Tuning the volume per atom of Al2Ru (Fddd) through the strain along [100] under uniaxial stress

To find the strain along [100] under uniaxial stress at which Al2Ru (Fddd) attains a volume per atom of 13.60 Å³, within 0.02 Å³, we performed a series of r2SCAN calculations with VASP. Since runs are possible only at -2, -1, 0, +1 and +2 %, the answer is restricted to these values.

The search started from +1 %, which gives a value of 13.81 Å³. It is known that stretching a crystal usually gives it more volume. As the current result was too high, this pointed to 0 % as the next setting, and the run there gave 13.73 Å³.

A straight line through the last two results reaches the target at about −1.6 %. The nearest available setting is −2 %, which gives 13.57 Å³. The target therefore lies between the results at −2 % and 0 %, so the next calculation was made at −1 %, between the two. It gives 13.65 Å³. The search closed without success. Of the two adjacent settings −2 % and −1 %, whose results enclose the target of 13.60 Å³, −2 % comes nearer with 13.57 Å³, but still lies outside the tolerance, as does the other. Interpolating linearly between them gives about −1.6 % for the target.

The following table reports each of these runs in turn, following the order in which they were performed.

```
strain (%)  volume per atom (Å³)
1                          13.81
0                          13.73
−2                         13.57
−1                         13.65
```